## Matching a chosen mean nearest-neighbour distance among crystals that contain oxygen: a worked exercise

Exercise: search 13 crystals that contain oxygen for a mean nearest-neighbour distance of 2.0802 Å. The tolerance is 0.0100 Å. We calculate one candidate at a time with LDA+U in SIESTA. The mean atomic mass of each candidate is already known. It is listed below.

```
candidate         mean atomic mass (u)
BaSrTiO4 (I4mm)                   48.1
ZrMn2SnO6 (R3)                    41.6
CaZrPb2O6 (P4mm)                  64.2
Ca2TiPbO6 (I4/m)                  43.1
Sr3TiO5 (I4/mcm)                  43.4
ZrTiPb2O6 (P4mm)                  64.9
Sr2TiO4 (I4/mmm)                  41.0
Ba2MnWO6 (Fm-3m)                  60.9
Sr2ZrSnO6 (I4/m)                  48.1
Ba2TiSnO6 (Amm2)                  53.7
TiPbBi2O6 (R3)                    76.9
TiSiO4 (F-43m)                    23.3
YVO4 (I4_1/a)                     34.0
```

We can use a trend found in earlier results for crystals that contain oxygen. In these crystals, the mean nearest-neighbour distance is mostly larger where the mean atomic mass is higher. That guides our choice.

First we take Sr3TiO5. Its mean nearest-neighbour distance is 2.1246 Å. The result exceeds the target. The next candidate should have a lower mean atomic mass. We take Sr2TiO4, whose mean atomic mass is 41.0 u, and obtain 2.0854 Å. This is within the tolerance. So this crystal is the one we were looking for.